The question considered here is which biaxial strain in the (001) plane gives Ge7Sn (Pmm2) a strain normal to the plane of 0.658 %, to within 0.100 %. It is answered with PBE calculations carried out in GPAW. The set of settings at which calculations were possible is limited to -1.6, -0.8, +0.8 and +1.6 %.

At -1.6 %, the initial run yields 0.891 %.

Given that the present result is too high, and given that a crystal that is stretched in a plane usually gets thinner across it, the appropriate next setting is -0.8 %. It gives 0.378 %.

No setting satisfies the requirement. The target, 0.658 %, falls between the results obtained with the neighbouring settings -1.6 % and -0.8 %, and neither is within the tolerance. Setting -1.6 % comes nearest, with 0.891 %. Interpolating linearly between the two gives approximately -1.24 %.